The aim was to find the thickness of a film with (10-10) faces at which the electron affinity of GaAs (wurtzite) reached 3.806 eV, within 0.010 eV. Each run was a PBEsol calculation in SIESTA. The calculations could be set up only at the following settings: 3.4, 6.9, 10.3 and 13.7 Å.

The search began at 13.7 Å, which gave 3.947 eV. The value from the first run, made at the edge of the available settings, was too high. This left settings on one side only. 6.9 Å came next and gave 3.776 eV. Since the results at 6.9 Å and 13.7 Å were on either side of the target, 10.3 Å was tried next and gave 3.801 eV. The result matched the target of 3.806 eV within the tolerance, and no further runs were made.